Which biaxial strain in the (010) plane gives AlGaIn2As4 (Pm) a volume per atom of 27.113 Å³, within 0.060 Å³? Each run is a PBE calculation in GPAW 26.7.0. Only the settings 0, +0.75, +1.5 and +2.25 % are open for runs.

Initial setting +0.75 % gives 26.702 Å³. So far the result is too low. Because stretching a crystal usually gives it more volume, the search moves to +1.5 %. The result there is 26.980 Å³. Not far enough yet. +2.25 %, further on, yields 27.268 Å³. No available setting is within the tolerance. Between the neighbouring settings +1.5 % and +2.25 % the result passes 27.113 Å³, but neither value is near enough. +1.5 % is closer and gives 26.980 Å³. Drawing a straight line between the two results gives about +1.85 % as the crossing point.